The aim is to find the biaxial strain in the (001) plane that brings the density of ZrSi2GeO8 (I-4) to 5.152 g/cm³, within a tolerance of 0.006 g/cm³. The calculations are carried out with SevenNet-0+D3(BJ) in SevenNet. It should be recorded that runs were possible at -0.75, 0, +0.75 and +1.5 % and at no other settings.

The first run, at -0.75 %, gave 5.198 g/cm³. Since the value so far is too high and stretching a crystal usually lowers its density, the search continued with +0.75 %. This run gave 5.138 g/cm³. With the target between the values at -0.75 % and +0.75 %, the intermediate setting 0 % was tried. It gave 5.169 g/cm³. No available setting gives a result within the tolerance. The two settings on either side of the target of 5.152 g/cm³ are 0 % and +0.75 %, and the closer of them is +0.75 %, which gave 5.138 g/cm³. Linear interpolation between their results indicates a setting of about +0.41 %.